Among 13 crystals that contain cadmium, one with an elastic constant C12 of 16.15 GPa, within 3.00 GPa, is sought. The elastic constant C12 is obtained with SevenNet-0+D3(BJ) in SevenNet 0.13.0, one candidate per run.

Earlier calculations give the mean nearest-neighbour distance for every candidate, as shown in the following table.

```
candidate   structure  mean nearest-neighbour distance (Å)
CdI2             R-3m                                 3.00
MgCdTe2           R3m                                 2.78
Mg4ZnCdO6       P-3m1                                 2.13
Mg2Zn2CdO5        R3m                                 2.00
CdSe3C           R-3c                                 2.05
ZnBeCdTe3        P3m1                                 2.56
CdSe         wurtzite                                 2.65
CdBr2            R-3m                                 2.80
CaZnCdTe3        P3m1                                 2.78
Sc2CdO4        spinel                                 2.14
CdHg4Te5        I-4m2                                 2.83
ZnCdHgTe3        P3m1                                 2.74
Be4CdSe5        I-4m2                                 2.27
```

The candidates are crystals that contain cadmium. For such crystals that contain cadmium, earlier results link a larger mean nearest-neighbour distance with a lower elastic constant C12 in most cases. The choice relies on this link.

Starting with ZnBeCdTe3, the result is 37.53 GPa. Above target. Next is CdBr2, chosen for its larger mean nearest-neighbour distance (2.80 Å), with the result 17.78 GPa. This crystal meets the target, which ends the search.